## Finding the biaxial strain in the (0001) plane that gives MoTeSe (P-6m2) a target volume per atom

For MoTeSe (P-6m2), I want the biaxial strain in the (0001) plane that puts the volume per atom at 23.772 Å³, within 0.060 Å³. The runs use rev-vdW-DF2 in Quantum ESPRESSO. I could only run the calculations at 0, +1.2, +2.4 and +3.6 %.

At 0 %, the first result is 22.972 Å³.

The value so far is too low. Since stretching a crystal usually gives it more volume, I moved to +1.2 %, which gave 23.396 Å³.

The last two runs, joined by a straight line, point to about +2.3 %. I take +2.4 % as the nearest setting and obtain 23.810 Å³.

This falls within the tolerance, so I ended the search.

All runs mentioned so far are summarized below, in the order they were done.

\begin{tabular}{lr}
\hline
strain (\%) & volume per atom (Å³) \\
\hline
0 & 22.972 \\
1.2 & 23.396 \\
2.4 & 23.810 \\
\hline
\end{tabular}